**Which biaxial strain in the (001) plane gives Ba2Sr2RuMoO8 (Amm2) the wanted in-plane stress**

Runs with PBE in the unnamed plane-wave code were used to locate the biaxial strain in the (001) plane at which the in-plane stress of Ba2Sr2RuMoO8 (Amm2) equals -6.48 GPa to within 0.60 GPa. Only -2, -1, +1 and +2 % are available as settings for the runs.

The first run is at -1 % and gives -3.06 GPa. So far the value is too high. The next setting follows from the fact that more stretching needs more tensile stress, which points to -2 %. Its result is -6.56 GPa. That is within the tolerance, so the search stops here. Between the calculated points, -6.48 GPa would be hit at about -1.98 %.